The task was to find the pressure that brought the elastic constant C11 of LuPO4 (I4_1/amd) to 392.3 GPa, within 10.0 GPa. Calculations were done with PBEsol in VASP 6.6.1. The available runs covered 0, 3, 6 and 12 GPa and no other settings.

A first run at 0 GPa gave 293.9 GPa. With the first run at one end of the range and its value too low, the remaining settings all lay on one side. We ran 3 GPa next and obtained 327.9 GPa. A straight line through the last two runs reached the target at about 8.7 GPa. The nearest available setting was 6 GPa, which gave 357.3 GPa. A linear estimate from the last two runs put the target near 9.6 GPa, so we ran at 12 GPa, the closest setting available. It gave 412.4 GPa. No available setting reached the target of 392.3 GPa within the tolerance. It lay between the results for the neighbouring settings 6 GPa and 12 GPa, of which 12 GPa was closer at 412.4 GPa. Drawing a straight line between the two gave about 9.8 GPa.